Calculations with PBEsol in VASP locate the strain along [110] under uniaxial stress at which the volume per atom of CoSi2 (fluorite) comes to 12.60 Å³, accepting a deviation of 0.01 Å³. We compute this quantity only at -1, 0, +1 and +2 %.

The search begins at -1 %, which yields 12.45 Å³. The value so far is too low. Since stretching a crystal usually gives it more volume, the next run uses +1 %, which gives 12.55 Å³. A linear estimate from the last two runs puts the target near +2.0 %, so we run at +2 %, the closest available setting, and obtain 12.60 Å³. This run satisfies the tolerance and completes the search.

The complete set of runs, in the order we ran them, is as follows.

```json
[
  {"strain (%)": -1, "volume per atom (Å³)": 12.45},
  {"strain (%)": 1, "volume per atom (Å³)": 12.55},
  {"strain (%)": 2, "volume per atom (Å³)": 12.60}
]
```